# Finding a crystal with a given degree of spin polarisation near the Fermi level among crystals that contain vanadium

The task: find one of 10 crystals that contain vanadium whose degree of spin polarisation near the Fermi level is 68.07 %, within 2.00 %. We calculate candidates one by one with PBE+U in GPAW 26.7.0. Before these calculations we relax all structures with PBEsol. The table gives the known mean atomic mass of each candidate.

```
candidate,mean atomic mass (u)
Sr2VSbO6 (P4/mmm),44.4
VCuSeS (Pmm2),56.4
CaVPbO4 (I4mm),51.7
VO2 (rutile),27.6
La2VCoSe6 (P4/mmm),86.2
VCuTeSe (Pmm2),80.3
TaVSe5 (I4mm),89.5
VCuSeO (Pmm2),52.4
VPb2SbO6 (Amm2),68.3
SrCaVO4 (I4mm),34.7
```

For crystals that contain vanadium, earlier results link the two properties: when the mean atomic mass is higher, the degree of spin polarisation near the Fermi level is mostly lower. We choose candidates with this in mind. The first candidate is VCuSeO. Its degree of spin polarisation near the Fermi level comes out as 92.97 %. Too high. VPb2SbO6 has a higher mean atomic mass, 68.3 u. Its result is 69.05 %. This crystal fits the target of 68.07 %. We end the search here.